Calculations with WC, run in GPAW, are made one candidate at a time to find which of 15 crystals that contain aluminium reaches a minimum direct gap of 0.50 eV, within 0.10 eV. The crystal structures had been relaxed with PBEsol before these calculations. The candidates and their known values of the mean atomic mass are given below.

```
candidate    structure  mean atomic mass (u)
ScAl2GaN4           Pm                  28.1
AlGa5N6           P31m                  38.3
Al2GaP2N         I-4m2                  33.3
Al4GaSb5          Imm2                  78.6
ScAlGa2O6          R-3                  30.7
AlGaCu2Se4         I-4                  67.5
AlAs          wurtzite                  51.0
Rb2Al2Sb2O7      P-3m1                  44.6
AlGaIn2N4         P3m1                  47.8
AlGaInAs3         Imm2                  72.7
ScAlO3            C2/m                  24.0
Al2GaSb2As          Cm                  73.7
LuTa2AlO8           P2                  57.7
Al2GaSbP2        I-4m2                  51.2
GaAlN2             R3m                  31.2
```

For crystals that contain aluminium, earlier results suggest that the mean atomic mass and the minimum direct gap tend to move in opposite directions. Candidates with a higher mean atomic mass are therefore expected to have a smaller minimum direct gap. We start with ScAlO3, which gives 4.37 eV. This is too high, so a crystal with a higher mean atomic mass is tried next: AlGaInAs3, whose mean atomic mass is 72.7 u. It gives 0.44 eV. The result is close enough to 0.50 eV, so this crystal is the one the search was looking for.